**A crystal of the required effective electron mass among crystals that contain tellurium**

The exercise asked which of 8 crystals that contain tellurium had an effective electron mass of 0.142 mₑ, within 0.010 mₑ. The effective electron mass was calculated with LAK in VASP, one candidate at a time. The calculations started from structures that had been relaxed with PBEsol. From earlier calculations, the minimum direct gap was available for all candidates, as shown here.

```
candidate         minimum direct gap (eV)
In2Sb2Te3S3 (Cm)                    0.962
Zn6TeS5 (P3m1)                      1.000
Zn2Te3O8 (C2/c)                     3.800
BiSbTe2Se (Cm)                      0.377
CdPb3Te4 (R-3m)                     1.239
Be3CdTe4 (Cm)                       2.349
GePb4TeSe4 (R3m)                    0.824
ZnPbTe2 (P-4m2)                     1.673
```

Earlier data on crystals that contain tellurium showed a larger minimum direct gap mostly paired with a larger effective electron mass. The next candidate was chosen with this in mind.

The first candidate was ZnPbTe2, whose effective electron mass came out as 0.241 mₑ.

Since the last result was too high, a candidate with a smaller minimum direct gap was taken. For CdPb3Te4 (1.239 eV), 0.146 mₑ was obtained.

This crystal fell within the tolerance, so the search was complete after two runs.